At which biaxial strain in the (0001) plane does the band gap of WMo3S8 (P-6m2) reach 0.928 eV, within 0.005 eV? To answer this, calculations with optB88-vdW in VASP are run at several settings. The structures used here were not relaxed with the same method but had been relaxed beforehand with rVV10. A run is possible at each of -2.4, -1.6, -0.8 and 0 %, and these are the only settings we can use.

A first calculation at −2.4 % returns 0.963 eV. With the first setting at the end of the range giving a value that is too high, there is only one direction left in which to look. The search therefore continues with −0.8 %, which yields 0.896 eV.

The linear estimate based on the two most recent runs is about −1.56 %. Since −1.6 % is the nearest setting available, we calculate there and find 0.929 eV. The result is close enough to the target value of 0.928 eV to fall within the tolerance, and the search is complete after three runs.